Sheets that contain antimony: locating a crystal by its ionisation energy

Target: ionisation energy equal to 6.110 eV within 0.050 eV, among 13 sheets that contain antimony. Method HSEsol, code VASP, one candidate per run. The input structures are PBEsol-relaxed.

Each candidate already has a calculated band gap from earlier work. These are the values:

```
candidate      band gap (eV)
BSb                    0.586
Bi4Sb2Te9              1.151
BiSbSe3                1.063
Bi4Sb2S9               1.222
In2SbAsTe3Se3          0.875
Sb2Se3                 1.438
In2Sb6Te5Se6S          0.888
Sb4Se5S                1.550
Sb2Te2Se               0.899
PbSb2Te4               1.107
SbAsTe2S               0.811
Bi4Sb2Te4S5            0.979
BiSbS3                 1.236
```

Previous results for sheets that contain antimony say that a larger band gap mostly means a higher ionisation energy, at least within this group. The search relies on that. I started with Bi4Sb2Te9. Result: 5.502 eV. That is below target. Next is Sb2Se3, with a larger band gap of 1.438 eV. Result: 6.083 eV. That is close enough to 6.110 eV to be within the tolerance, so this crystal is the one sought.